The question is which of 12 crystals of four elements has a longitudinal speed of sound of 3.7 km/s, within 0.2 km/s. I calculated the longitudinal speed of sound with MACE-MPA-0 in MACE 0.3.16, one candidate at a time.

The table lists the mean atomic mass of each candidate, which was known beforehand:

```
candidate           mean atomic mass (u)
Ta3Nb3As2P4 (Cm)                    91.3
Sr2ZrNbO6 (P4/mmm)                  45.5
Nb2VCN2 (I4mm)                      46.1
Zn2SiGeN4 (Pc)                      35.9
Sc2GaInO6 (P-6m2)                   37.0
Ba2SnPbO6 (P4/mmm)                  69.7
Sr2Au2AsP (P-6m2)                  112.5
Zr2HfTaN4 (P-6m2)                   74.7
Sr4TiSnO8 (C2/m)                    46.1
Ca6SiBiN2 (Fm-3m)                   50.6
MgZn2HgSe4 (Pmm2)                   83.9
LuInCu2O4 (P-3m1)                   60.1
```

Earlier results for crystals of four elements show that a higher mean atomic mass mostly goes with a lower longitudinal speed of sound, so that's a useful guide for picking the next candidate.

First up: Nb2VCN2, with a longitudinal speed of sound of 7.6 km/s. That's too high, so next is a crystal with a higher mean atomic mass: Sr2Au2AsP, at 112.5 u. It gives 3.6 km/s. It's within the tolerance, so this is the one. Total: two runs.